**Finding the biaxial strain in the (001) plane that gives KLaTi2O6 (Amm2) the wanted volume per atom**

At which biaxial strain in the (001) plane does the volume per atom of KLaTi2O6 (Amm2) reach 11.842 Å³, within 0.010 Å³? To answer this, we ran PBEsol calculations in the unnamed plane-wave code. We only have calculations at -0.5, 0, +0.5 and +1 %, so those are the settings to choose from.

Starting at 0 %, we get 11.766 Å³. The value so far is too low. Since stretching a crystal usually gives it more volume, the next setting to try is +0.5 %, which gives 11.844 Å³. It is within the tolerance, so the search is done after two runs.